## A target volume per atom among crystals that contain gallium

Among 11 crystals that contain gallium, we look for one with a volume per atom of 28.8 Å³, to within 0.8 Å³. Candidates are calculated one after another with PET-OMAD-S in UPET.

The mean atomic mass is already known for each candidate and is listed below.

| candidate | structure | mean atomic mass (u) |
|---|---|---|
| Al3GaSb4 | P-4m2 | 80 |
| GaB4As5 | Cm | 49 |
| Sc4GaN5 | R-3m | 32 |
| AlGaO3 | R-3 | 29 |
| GaB2N3 | Imm2 | 22 |
| Al6GaInAs8 | Imm2 | 59 |
| GaPt6Sb | P4/mmm | 170 |
| Ga4SbP3 | R3m | 62 |
| AlGa4InSb6 | P3m1 | 96 |
| Ga3AlN4 | Cc | 37 |
| Ga4SbAs2P | P-42m | 73 |

For crystals that contain gallium, earlier results indicate that the volume per atom is mostly larger where the mean atomic mass is higher. The choice of candidates follows this trend. The search begins with Ga4SbP3, which gives 22.0 Å³. Since the value is below the target, we move to a higher mean atomic mass and take AlGa4InSb6, whose mean atomic mass is 96 u. The result is 29.6 Å³. The tolerance is met, and the search ends with this crystal.